This exercise finds the strain along [001] under uniaxial stress giving Al8As5P3 (Pm) a mean nearest-neighbour distance of 2.376 Å, within 0.001 Å. All runs are GFN1-xTB calculations in tblite. The calculations can be set up for the following settings and no others: -3.6, -2.4, -1.2 and 0 %.

The search begins at 0 %, with a result of 2.391 Å. So far the result is too high. We know that stretching a crystal usually moves its atoms apart. This points to -1.2 % as the next setting, which gives 2.383 Å. A straight line through the last two runs reaches the target at about -2.3 %. The nearest available setting is -2.4 %, which gives 2.376 Å. The deviation from the target of 2.376 Å is within the tolerance, so no further runs are needed.